**Crystals of three elements screened for a prescribed volume per atom**

The aim is to identify which of 10 crystals of three elements has a volume per atom of 26.328 Å³ within 0.500 Å³. Candidates are calculated one after another with CHGNet 0.3.0 in the chgnet package. Before the search, the mean atomic mass of each candidate is already available, as shown in the following table.

```
candidate  structure  mean atomic mass (u)
VMoO5           I4mm                    32
MgZnSe2       P4/mmm                    62
AlInAs2        P-4m2                    73
ZrRuN2          R-3m                    55
HfSO           P2_13                    76
La2PdO4       I4/mmm                    64
LaNi2Si         R-3m                    71
GaInAs2          R3m                    84
LaCrGe3     P6_3/mmc                    82
Cd2AsCl         P3m1                    84
```

For crystals of three elements, it is known from earlier results that a higher mean atomic mass is mostly accompanied by a larger volume per atom. This trend is used to select the next candidate.

The search starts with VMoO5, which gives 17.313 Å³.

This result is below the target, so a crystal with a higher mean atomic mass is taken next: ZrRuN2, whose mean atomic mass is 55 u. It gives 11.182 Å³.

The result for ZrRuN2 moved away from the target, contrary to the rule of thumb, which shows that the mean atomic mass is not the only factor. The search is continued. A higher mean atomic mass is sought in the next candidate because the last result lies below the target. This leads to GaInAs2, with 84 u, which gives 26.627 Å³.

This crystal is therefore accepted as the one looked for, and the search is concluded.